### Which of the crystals of three elements has the wanted minimum direct gap

8 crystals of three elements. Looking for a minimum direct gap of 3.753 eV (within 0.100 eV). One calculation per candidate, HSE06 in the unnamed code. Relaxation was done separately, with r2SCAN.

Mean atomic mass is already known for every candidate. Listed below.

| candidate | mean atomic mass (u) |
|---|---|
| In2Pb3O6 (I4/mmm) | 86 |
| GaCuO2 (R-3m) | 41 |
| Ga4In3As7 (R3m) | 82 |
| Ga2In3As5 (R3m) | 86 |
| Cd2SeS (I-42d) | 84 |
| Ga2In5As7 (R3m) | 88 |
| Ba3Ga2O6 (I4/mmm) | 59 |
| Sr2TiO4 (I4/mmm) | 41 |

We pick using a trend seen before in crystals of three elements. Those with a higher mean atomic mass mostly have a smaller minimum direct gap. The trend is not assumed beyond crystals of three elements.

Started with Ga2In5As7. Got 0.379 eV.

Under target, so lower mean atomic mass next. Candidate Sr2TiO4, mean atomic mass 41 u. Result: 3.699 eV.

So this crystal meets the target of 3.753 eV. Search finished after two runs.